Among 12 crystals that contain antimony, I searched for the one whose band gap is 3.65 eV, with a tolerance of 0.10 eV. I calculated the band gap for each candidate in turn using HSE06@PBE in GPAW 26.7.0. The atomic positions and cell shapes come from a relaxation that I had done before with PBE. I started from the known mean atomic mass of the candidates, listed below.

```
candidate      structure  mean atomic mass (u)
Sb4Te5Se              Cm                120.40
Y2TaSbO8              P2                 50.71
Ga8SbP7               Cm                 56.02
Rb3Au3Sb2           R-3m                136.35
Zn3WPb3Sb2O14       P321                 63.87
Al2Ga3Sb2As2P         Cm                 68.75
Li16Sb2N8O           R-3                 17.87
Rb3BiSbCl9          P3m1                 64.73
GaAlSb2           Pmc2_1                 85.06
Cs2LiSbBr6          Amm2                 87.39
LiSbS3               R3c                 44.98
Ba2AgSb          Heusler                126.07
```

Earlier results for crystals that contain antimony show that those with a higher mean atomic mass mostly have a smaller band gap. I used this to guide my choice.

For GaAlSb2, the first candidate, I got a band gap of 0.95 eV. Since the result was below the target, I moved to a lower mean atomic mass and tried Li16Sb2N8O (17.87 u), which gave 3.59 eV. This crystal matches the target of 3.65 eV within the tolerance, which ended my search.